Tuning the Fermi velocity of CuAu (P4/mmm) by pressure

Aim: find the pressure at which CuAu (P4/mmm) has a Fermi velocity of 10.93 ×10⁵ m/s, within 0.01 ×10⁵ m/s. The runs use PW91 in Elk. Before these calculations, all structures were relaxed with r2SCAN. The set-up allows 0, 5, 10 and 20 GPa only, so any answer has to come from one of these.

First run at 0 GPa: 10.99 ×10⁵ m/s. As the opening run used the end-most setting and the result was too high, the search can only go one way from here. 5 GPa gave 10.96 ×10⁵ m/s. A straight line through the last two runs reaches the target at about 10.0 GPa. The nearest setting available is 10 GPa, which gives 10.93 ×10⁵ m/s. Inside the tolerance, so no further runs are needed. Three runs in all.